Finding the biaxial strain in the (100) plane that gives MgGeP2 (I-42d) a chosen strain normal to the plane

We look for the biaxial strain in the (100) plane that gives MgGeP2 (I-42d) a strain normal to the plane of −1.070 %, to within 0.200 %. Each run is an r2SCAN+D3(BJ)-ATM calculation in the unnamed code. We may pick from -2, -1, +1 and +2 %. No other setting can be run.

We start at −2 %. The result is 1.944 %. Here the result is too high. It is known that a crystal that is stretched in a plane usually gets thinner across it. Following this, we try −1 %. It yields 0.981 %. By a straight line through the last two points, the target lies at about +1.1 %. The run at +1 %, the nearest setting, gives −1.000 %. That is close enough to −1.070 %. The search stops after three runs.